Selecting among crystals of space group Immm by effective hole mass

Among 16 crystals of space group Immm, the search looks for one with an effective hole mass of 0.56 mₑ, within 0.08 mₑ. Each candidate is calculated separately with PBEsol in the unnamed plane-wave code.

Earlier calculations give the minimum direct gap of each candidate, listed below.

\begin{tabular}{lr}
\hline
candidate & minimum direct gap (eV) \\
\hline
Al3In2N5 & 2.11 \\
Sc3Al2N5 & 1.04 \\
Y2Se3 & 1.73 \\
Hf2SiSnO8 & 2.04 \\
Si3GeO8 & 3.81 \\
KIn2Cl3 & 2.03 \\
Mg4ZnO5 & 3.50 \\
Sc2AlN3 & 1.53 \\
Li9Bi2Sb & 0.59 \\
Ti2GeSnO8 & 1.54 \\
HfTi3O8 & 2.17 \\
Sc2TeS2 & 1.08 \\
Sc4GaN5 & 0.75 \\
SiGe2SnO8 & 1.96 \\
Y2AlN3 & 1.07 \\
HfGe3O8 & 1.59 \\
\hline
\end{tabular}

Earlier results for crystals of space group Immm show that those with a larger minimum direct gap mostly have a larger effective hole mass. The search uses this to choose the next candidate.

The first candidate is Hf2SiSnO8, with an effective hole mass of 1.62 mₑ. Too high. The next candidate, Sc4GaN5, has a smaller minimum direct gap of 0.75 eV and gives 0.41 mₑ. The last two results define a straight line that meets the target at a minimum direct gap of about 0.91 eV. The nearest remaining candidate, Sc3Al2N5 at 1.04 eV, yields 0.40 mₑ. Against expectation, Sc3Al2N5 moves the result away from the target. Since minimum direct gap does not account for everything, the search proceeds. With the value too low, Sc2TeS2 follows, with a larger minimum direct gap of 1.08 eV. It yields 0.25 mₑ. For Sc2TeS2, the result moved the wrong way. The minimum direct gap is therefore not the only factor, and the search continues. With the value too low, Sc2AlN3 follows, with a larger minimum direct gap of 1.53 eV. It yields 0.40 mₑ. Linear estimate from the last two results: a minimum direct gap of about 2.01 eV. Nearest candidate left: KIn2Cl3, with 2.03 eV, giving 0.60 mₑ. This crystal meets the target of 0.56 mₑ, found after six runs.